For WTeS (R3m), the aim is a volume per atom of 20.803 Å³ within 0.070 Å³, reached by varying the share of W replaced by Nb. The runs use PBE+D3(BJ) in the unnamed code. Runs can be carried out at 0, 25, 50, 75 and 100 %, and at no other setting.

The opening run is made at 50 % and gives 21.219 Å³. To learn which way to move from a value above the target, a second calculation is carried out at 0 %. It gives 20.567 Å³.

By a linear estimate through the last two points, the target lies at about 18 %. The next run therefore uses 25 % and gives 20.816 Å³. With the result inside the tolerance, the search is complete after three runs.